Pressure and the lattice parameter a of KCaZrTaO6 (F-43m): locating a target value

Find the pressure for which the lattice parameter a of KCaZrTaO6 (F-43m) equals 8.1167 Å, within 0.0050 Å. The calculations use r2SCAN and run in VASP. The allowed settings are 0, 2, 4, 6 and 8 GPa. We cannot run a calculation at any other setting.

At 4 GPa, the first calculation gives 8.0633 Å. The value so far is too low. We know that pressure usually shortens the lattice parameters. So the next setting is 2 GPa, on the side this points to. It gives 8.0905 Å. A linear estimate from the last two runs gives about 0.1 GPa. The nearest available setting is 0 GPa. There we get 8.1190 Å. The target of 8.1167 Å is reached within the tolerance. The search ends after three runs.